Goal: among 8 selenium-doped crystals, find one with a change in volume per atom of −0.40 % within 0.10 %. The change in volume per atom is computed with PBEsol in the unnamed plane-wave code for one candidate after another.

From earlier calculations I already have the distance to the site's neighbours of every candidate. They are listed here.

| candidate | crystal structure | defect | mean distance to neighbours (Å) |
|---|---|---|---|
| GeO2 | P4_2/mnm | Se-doped, cell of 48 atoms | 1.995 |
| BN | wurtzite | Se-doped, cell of 48 atoms | 1.976 |
| Nb3P2C | R32 | Se-doped, cell of 24 atoms | 2.527 |
| CdSiP2 | I-42d | Se-doped, cell of 32 atoms | 2.495 |
| Sb3Te2 | R-3m | Se-doped, cell of 65 atoms | 3.141 |
| RbCd4As3 | R-3m | Se-doped, cell of 32 atoms | 2.985 |
| CaCdBiF | P4/nmm | Se-doped, cell of 32 atoms | 2.983 |
| ZnO | zinc blende | Se-doped, cell of 32 atoms | 2.339 |

Earlier results for selenium-doped crystals show that those with a larger distance to the site's neighbours mostly have a smaller change in volume per atom. This relation guides the choice among the candidates.

Starting with Se-doped CdSiP2, I obtain a change in volume per atom of 2.20 %.

That is too high, so the next candidate should have a larger distance to the site's neighbours. I chose Se-doped Sb3Te2, whose distance to the site's neighbours is 3.141 Å. It gives −0.39 %.

The result meets the target value −0.40 %, so this is the crystal I was looking for.